At which biaxial strain in the (001) plane does the minimum direct gap of AlIn5P6 (Pm) come to 0.70 eV, within 0.01 eV? Calculations with PBE, performed in Quantum ESPRESSO 7.5, are used to answer this. Calculations are available only at the following settings: -2, -1, 0, +1 and +2 %.

At 0 %, the initial run gives 0.76 eV. With the value too high and only one run available, the correct direction is unknown. A run at -1 % gives 0.80 eV. Since the last step was in the wrong direction, the search turns to +2 %, on the opposite side, which yields 0.57 eV. The results at 0 % and +2 % lie on either side of the target. A run at +1 %, between them, gives 0.70 eV. This is within the tolerance of the target, and the search ends.